**Sn (Ia-3): finding the strain along [001] under uniaxial stress that gives the wanted transverse strain**

The task is to find the strain along [001] under uniaxial stress that brings the transverse strain of Sn (Ia-3) to -0.521 %, within 0.050 %. Calculations with PET-MAD-S 1.6 in UPET 0.3.1 answer it. At present the workflow accepts just the settings -2, -1, +1 and +2 %.

The first result is 0.548 %, at -2 %. The last run leaves the value too high. It is known that a crystal that is stretched in one direction usually shrinks across it. Accordingly, the next run takes +1 %, giving -0.253 %. The last two runs define a straight line that meets the target at roughly +2.0 %. We take +2 %, the nearest available setting, and obtain -0.501 %. The result matches -0.521 % within the tolerance, and the search stops after three runs.

We list the runs from this report in the table below, keeping the order in which they were made.

| strain (%) | transverse strain (%) |
|---|---|
| -2 | 0.548 |
| 1 | -0.253 |
| 2 | -0.501 |